Picking a crystal with a set maximum zone-centre phonon frequency without LO shift from crystals of space group P-3m1

Here the task is to pick, out of 12 crystals of space group P-3m1, one whose maximum zone-centre phonon frequency without LO shift is 207.22 cm⁻¹, within 20.00 cm⁻¹. Each candidate is run separately with PBEsol in GPAW. Below is the mean atomic mass of each candidate, which is known in advance.

\begin{tabular}{lr}
\hline
candidate & mean atomic mass (u) \\
\hline
SiGe & 50.36 \\
GaAlAs2 & 61.64 \\
BaV2H2 & 48.25 \\
Sn2PbSe2S & 105.77 \\
PdPtSe2 & 114.86 \\
TiTaN2 & 64.21 \\
Lu2O3 & 79.59 \\
InAg2Au & 131.88 \\
CuPtSb2 & 125.54 \\
AlCu2Ag & 65.49 \\
KAgI2 & 100.19 \\
SrCd2As2 & 92.46 \\
\hline
\end{tabular}

Going by earlier results for crystals of space group P-3m1, those with a higher mean atomic mass mostly have a lower maximum zone-centre phonon frequency without LO shift. This guides which one to try.

I began with BaV2H2 and got a maximum zone-centre phonon frequency without LO shift of 1631.85 cm⁻¹. Since the result is above the target, I picked InAg2Au, with a higher mean atomic mass of 131.88 u, and got 167.41 cm⁻¹. Drawing a straight line through the last two points, the target sits near a mean atomic mass of 129.61 u. The closest remaining candidate is CuPtSb2 at 125.54 u, which gives 217.30 cm⁻¹. With that, the search is over, since this crystal meets the target within tolerance.